The question for Mg2SiGeO6 (Cm) is at which strain along [001] under uniaxial stress its transverse strain reaches -0.92 %, within 0.09 %. We answer it with r2SCAN calculations in VASP. The choice is restricted to the settings we can actually run, which are -1.5, -0.75, +0.75 and +1.5 %.

We start at -1.5 % and get 0.88 %. So far the result is too high. We know that a crystal that is stretched in one direction usually shrinks across it, so that points to +0.75 % as the next setting. It gives -0.53 %. A straight line through the last two runs reaches the target at about +1.37 %. The nearest available setting is +1.5 %, which gives -0.95 %. Done. At +1.5 % the result is -0.95 %, close enough to -0.92 %, and it took three runs.